Question: at which biaxial strain in the (001) plane does the Poisson's ratio of GaSb (zinc blende) reach 0.257, within 0.002? Calculations with PBEsol in Quantum ESPRESSO 7.5 are used to answer it. The available settings are restricted to -3.6, -2.4, -1.2 and 0 %.

At 0 %, the first calculation yields 0.252. Because the starting setting lies at the edge of the range and its result is too low, the remaining settings all lie on one side. Of these, -2.4 % is run next and yields 0.275. The target lies between the results at -2.4 % and 0 %, so the next run is at -1.2 %, between them. It gives 0.263. Between -1.2 % and 0 % there is no further setting, and the target of 0.257 lies between their two results. Neither result is within the tolerance. The best available result is 0.252 for 0 %. A straight line through both results crosses 0.257 at about -0.5 %.

The following table records each run in the sequence in which it was performed.

\begin{tabular}{lr}
\hline
strain (\%) & Poisson's ratio \\
\hline
0 & 0.252 \\
-2.4 & 0.275 \\
-1.2 & 0.263 \\
\hline
\end{tabular}